Among 12 crystals of space group R3, one is sought whose effective electron mass is 0.643 mₑ, within 0.040 mₑ. Each candidate is calculated in turn, using SCAN in VASP.

The table below lists the band gap of each candidate. These values come from earlier calculations.

```
candidate,band gap (eV)
Sc3BiO6,3.30
Al3BiO6,3.06
Si13Ge,0.81
YAl3O6,5.88
Sc2AlBiO6,3.18
YAlIn2O6,2.94
Al3InO6,4.45
Si13C,0.93
KLiTaNbO6,3.25
LuAl3O6,5.87
Si13Sn,0.82
Na2BiSbO6,2.07
```

Earlier work on crystals of space group R3 gives a rule. A larger band gap mostly means a larger effective electron mass. The search follows this rule.

Na2BiSbO6 is the first candidate. Its effective electron mass is 0.445 mₑ.

This lies below the target. A crystal with a larger band gap is tried next: Sc2AlBiO6, at 3.18 eV. The result is 0.764 mₑ.

A straight line through the last two results puts the target at a band gap of about 2.76 eV. Of the candidates left, YAlIn2O6 comes nearest, at 2.94 eV. It gives 0.324 mₑ.

This is too low. So the next candidate should have a larger band gap. It is Al3BiO6, with a band gap of 3.06 eV. It gives 0.617 mₑ.

So this crystal meets the target of 0.643 mₑ. The search stops.